Among 11 films with (11-20) faces, we search for one with an ionisation energy of 5.50 eV, within 0.05 eV. Candidates are calculated one at a time with vdW-DF2 in SIESTA. Before the calculations, each structure was relaxed with PBEsol.

The table lists the band gap of the candidates, taken from earlier calculations.

| candidate | crystal structure | film | band gap (eV) |
|---|---|---|---|
| CsKBr2(11-20) | P-3m1 | 9.4 Å | 3.995 |
| GaInN2(11-20) | P3m1 | 8.4 Å | 0.726 |
| AlIn4Sb5(11-20) | R3m | 9.1 Å | 0.786 |
| Mn2SeS(11-20) | P3m1 | 4.0 Å | 0.191 |
| CsNiCl3(11-20) | P6_3/mmc | 7.1 Å | 1.224 |
| InGaZnO4(11-20) | R3m | 6.6 Å | 1.650 |
| GaInSbAs(11-20) | R3m | 10.8 Å | 0.508 |
| Al3SbAs2(11-20) | P3m1 | 4.1 Å | 1.936 |
| AlGaInN3(11-20) | P3m1 | 4.9 Å | 0.771 |
| ZnCd2HgO4(11-20) | P3m1 | 8.7 Å | 0.639 |
| Sc3C2F(11-20) | P-3m1 | 9.9 Å | 0.539 |

The choice is guided by earlier results for films with (11-20) faces: where the band gap is larger, the ionisation energy is mostly higher as well. The search begins with AlGaInN3(11-20), at 5.38 eV. Too low, so we move to a larger band gap: AlIn4Sb5(11-20), with 0.786 eV, gives 4.65 eV. With AlIn4Sb5(11-20), the result moved away from the target despite its band gap. The band gap is thus only a partial guide, and the search proceeds. Since the value falls short of the target, InGaZnO4(11-20) follows, with a larger band gap (1.650 eV) and a result of 6.63 eV. A straight line through the last two points meets the target at a band gap of about 1.157 eV, so CsNiCl3(11-20) (1.224 eV) is next. It gives 5.46 eV. The result meets the target of 5.50 eV within tolerance, and the search ends with this crystal after four runs.